### The density of Zr2HfTiO8 (Cmm2) as a function of biaxial strain in the (001) plane

I sought the biaxial strain in the (001) plane at which the density of Zr2HfTiO8 (Cmm2) comes to 5.97 g/cm³ with a tolerance of 0.01 g/cm³, running PBEsol calculations in SIESTA at several settings. The available data are limited to the settings 0, +0.8, +1.6 and +2.4 %.

The run at 0 %, with which I began, gives 6.17 g/cm³. The search has so far produced a value that is too high. As stretching a crystal usually lowers its density, the setting to try next is +1.6 %. Its result is 6.04 g/cm³. The straight line through the previous two results meets the target near +2.46 %. I chose +2.4 % as the closest setting and obtained 5.97 g/cm³. That is close enough to 5.97 g/cm³, and the search is complete.